For TiPt3 (Cu3Au type), the thickness of a film with (111) faces is varied until the density of states near the Fermi level comes to 0.436 states/eV per atom within 0.010 states/eV per atom, with each run calculated by r2SCAN in the unnamed plane-wave code. Runs are possible only at the following settings: 6.8, 9, 11.3 and 13.5 Å.

A first run at 6.8 Å comes out at 0.647 states/eV per atom.

Starting from an end setting gave a result that is too high. The search therefore proceeds in the one direction left open, to 9 Å, where the result is 0.481 states/eV per atom.

Next comes 13.5 Å, further along the same direction, because the last step was too small. The result is 0.373 states/eV per atom.

The target lies between the results at 9 Å and 13.5 Å, so the next run is at 11.3 Å, in between. It gives 0.431 states/eV per atom.

Here the result falls within the tolerance around the target 0.436 states/eV per atom, and the search ends.